The question is this. At what biaxial strain in the (100) plane does the mean nearest-neighbour distance of TiO2 (I4_1/amd) reach 1.906 Å, within 0.002 Å? We answer it with PBEsol calculations in the unnamed code. The available settings are -3, -2, -1 and 0 %. No others can be run.

To begin, we take −1 %. This yields 1.919 Å. The result so far is too high. Physics gives a guide here: stretching a crystal usually moves its atoms apart. Following it, we choose −2 % and obtain 1.906 Å. The result falls within the tolerance. No further runs are needed.